The aim is to find the biaxial strain in the (0001) plane that gives Ti3Ru7W3 (R3m) an in-plane stress of -8.859 GPa, within 0.800 GPa. This is worked out with a series of calculations using PET-OMat-S in UPET 0.3.1. The possible settings are -2.4, -1.2, +1.2 and +2.4 %. Runs at other values are not an option.

At +1.2 %, the first calculation comes out at 3.815 GPa. Physics gives a clear hint here, since more stretching needs more tensile stress. As the value so far is too high, the next step is -1.2 %, which yields -3.898 GPa. On a straight line through the last two points, the target sits at about -2.7 %. The closest setting available is -2.4 %, with a result of -8.825 GPa. This is close enough to the target of -8.859 GPa, and the search stops.